Finding the right biaxial strain in the (0001) plane for a chosen volume per atom in Ga4CdSb4Se (R3m)

The aim is to find the biaxial strain in the (0001) plane that gives Ga4CdSb4Se (R3m) a volume per atom of 28.90 Å³, within 0.07 Å³. This is worked out with a series of calculations using HSE06 in VASP. Only -1.6, -0.8, 0, +0.8 and +1.6 % are available as settings for the runs.

At -0.8 %, the first calculation comes out at 28.56 Å³. Physics gives a clear hint here, since stretching a crystal usually gives it more volume. As the value so far is too low, the next step is 0 %, which yields 28.91 Å³. This is close enough to the target of 28.90 Å³, and the search stops. If we interpolate between the runs, exactly 28.90 Å³ falls at about -0.023 %.